**Search among crystals that contain indium for a target minimum direct gap**

The search covers 10 crystals that contain indium, with a target minimum direct gap of 2.646 eV and a tolerance of 0.100 eV. Calculations are made with mBJ in VASP 6.6.1, one candidate at a time. All structures had been relaxed with PBE before the values were calculated. Each candidate is listed below together with its known mean atomic mass.

```
candidate           mean atomic mass (u)
ScInN2 (P3m1)                       46.9
Na2AlInSi4O12 (C2)                  24.6
Sc2InN3 (I4/mmm)                    41.1
Al2InAs2P (Imm2)                    58.3
Ga3InAs4 (P-43m)                    78.0
AlGa2InO6 (R3)                      37.7
YAl2InN4 (Pm)                       39.2
AlGaIn2Se6 (Cm)                     80.0
Y2ScInN4 (R3m)                      49.2
Ga3In2N5 (R3m)                      50.9
```

The choice is guided by a trend seen in earlier results for crystals that contain indium: as the mean atomic mass rises, the minimum direct gap mostly falls. The first candidate is Ga3InAs4, with a minimum direct gap of 0.842 eV. The result is too low. Al2InAs2P, whose mean atomic mass is lower at 58.3 u, follows and gives 1.933 eV. A straight line through the last two results puts the target at a mean atomic mass of about 45.4 u. ScInN2 comes nearest among those left (46.9 u) and gives 2.376 eV. From a straight line through the two latest results, a mean atomic mass of about 40.0 u is expected. Of the remaining crystals, YAl2InN4 (39.2 u) is nearest, giving 2.638 eV. The crystal sought is thus identified after four runs.